### Density of states near the Fermi level screening of crystals of space group R3 that contain silicon

The task is to find which of 9 crystals of space group R3 that contain silicon has a density of states near the Fermi level of 0.43 states/eV per atom, within 0.02 states/eV per atom. We calculate the density of states near the Fermi level one candidate at a time with LDA in GPAW. The structures are relaxed with PBEsol first and then used as they are. Below, the table shows the mean atomic mass already available for all candidates.

```
candidate	mean atomic mass (u)
Co3NiSi4	43.48
NiPd3Si4	61.29
FeCo3Si4	43.12
NiPt3Si4	94.53
V3FeSi4	40.13
Co3PtSi4	60.53
Mn3FeSi4	41.62
Co3PdSi4	49.44
NiIr3Si4	93.46
```

Within crystals of space group R3 that contain silicon, a higher mean atomic mass mostly means a lower density of states near the Fermi level, as earlier results show. This trend steers the selection.

1. Starting with Mn3FeSi4, we obtain 0.99 states/eV per atom.
2. To bring the value down, we pick a crystal with a higher mean atomic mass, NiIr3Si4 at 93.46 u. It gives 0.29 states/eV per atom.
3. That is too low, so the next candidate has a lower mean atomic mass: Co3PtSi4, at 60.53 u. It gives 0.42 states/eV per atom.

This crystal meets the target of 0.43 states/eV per atom, so the search ends after three runs.